For SrRuO3 (I4/mcm), the biaxial strain in the (001) plane is to be found at which the in-plane stress comes to -4.4 GPa ± 0.4 GPa. Each setting is calculated with PBEsol in VASP. We can perform runs at -1.5, -0.75, +0.75 and +1.5 %, but at no other settings.

The first run, at -0.75 %, gives -2.3 GPa. The value so far is too high. Since more stretching needs more tensile stress, the next run moves to -1.5 %, which gives -4.6 GPa. That is within the tolerance, and no further run is needed. For reference, interpolating between the runs gives about -1.435 % as the setting for exactly -4.4 GPa.